**Finding which of the crystals that contain niobium reach a wanted density of states near the Fermi level**

Here 10 crystals that contain niobium are screened for a density of states near the Fermi level of 0.56 states/eV per atom, within 0.02 states/eV per atom. The density of states near the Fermi level of each candidate is computed separately with PBE in SIESTA.

Earlier calculations provide the mean nearest-neighbour distance of the candidates. The following table summarises them.

| candidate | mean nearest-neighbour distance (Å) |
|---|---|
| NbAl4Mo (F222) | 2.702 |
| TaNbV3Mn (R3m) | 2.612 |
| NbMoO4 (Cmmm) | 2.010 |
| TiNb2N3 (P-6m2) | 2.204 |
| TaNb2WC4 (R3m) | 2.217 |
| Li4NbO4 (I4/m) | 1.955 |
| NbNiPt (Imm2) | 2.707 |
| Hf2TiNbSi4 (Pmmm) | 2.643 |
| TaNb3C4 (Cmmm) | 2.238 |
| Nb2AlCoS2 (Pm) | 2.357 |

Earlier results for crystals that contain niobium show that those with a larger mean nearest-neighbour distance mostly have a higher density of states near the Fermi level. This guides the choice of candidates. NbAl4Mo is calculated first. The result is 0.84 states/eV per atom. The result is above the target. The next candidate, Nb2AlCoS2, has a smaller mean nearest-neighbour distance of 2.357 Å and gives 0.39 states/eV per atom. Since the result is too low, TaNbV3Mn is chosen next for its larger mean nearest-neighbour distance of 2.612 Å. It yields 0.49 states/eV per atom. Being below the target, this calls for a candidate with a larger mean nearest-neighbour distance. Hf2TiNbSi4, at 2.643 Å, gives 0.54 states/eV per atom. The result meets the target of 0.56 states/eV per atom within the tolerance. This crystal is the one sought, and the search ends after four runs.